## Setting the phonon-limited hole mobility at 300 K across the stress of GaAs (zinc blende) through the strain along [001] under uniaxial stress

For GaAs (zinc blende), the strain along [001] under uniaxial stress is sought at which the phonon-limited hole mobility at 300 K across the stress equals 600.7 cm²/(V s) within a tolerance of 40.0 cm²/(V s). The calculations use r2SCAN in VASP 6.6.1. For the mobility, the bands were fitted to HSE06 in VASP, and the electron–phonon couplings come from a GGA in Quantum ESPRESSO. At settings other than 0, +1.5, +3 and +4.5 %, no runs could be done.

Starting at 0 %, one obtains 413.5 cm²/(V s).

The value from the first run is too low, and that run used the extreme setting. Accordingly, the search continues on the one remaining side with +3 %, which gives 912.7 cm²/(V s).

A linear estimate from the last two results places the target near +1.1 %. The run is made at +1.5 %, the closest available setting, and yields 616.9 cm²/(V s).

This lies within the tolerance, and the search ends after three runs.